The task is to find, among 12 crystals that contain oxygen, one whose density equals 3.6 g/cm³ to within 0.2 g/cm³. Candidates are calculated one after another with SevenNet-0, using SevenNet.

The mean atomic mass is already known for each candidate and is listed in the following table.

```
candidate    structure  mean atomic mass (u)
ZrSi3O8           C2/m                    25
BaSn2PbO6       P4/nbm                    68
Ca2TeO5           C2/c                    36
Na4IrO4           I4/m                    39
ZrHfNb2O8         C222                    49
NaNO3             R-3c                    17
LiCoPO4           Pnma                    23
HfTiO4            R-3m                    48
Sr2TeO5           C2/c                    48
Ga2O3             C2/m                    37
Ag2HgSiTe3O         Cm                   105
Sr2TiBiO6        Fm-3m                    53
```

Among crystals that contain oxygen, previous calculations indicate that a higher mean atomic mass usually goes with a higher density. This trend informs which candidate to examine next. The search starts with NaNO3, which gives 2.2 g/cm³. Since the value is too low, the next candidate should have a higher mean atomic mass. Ga2O3, with 37 u, gives 5.7 g/cm³. A linear estimate from the last two results gives a mean atomic mass of about 25 u. ZrSi3O8 is nearest among those left. Its mean atomic mass is 25 u, and it gives 4.6 g/cm³. With the value above the target, LiCoPO4 is chosen for its lower mean atomic mass of 23 u. Its result is 3.7 g/cm³. This crystal fulfils the requirement, and no further candidates need to be examined.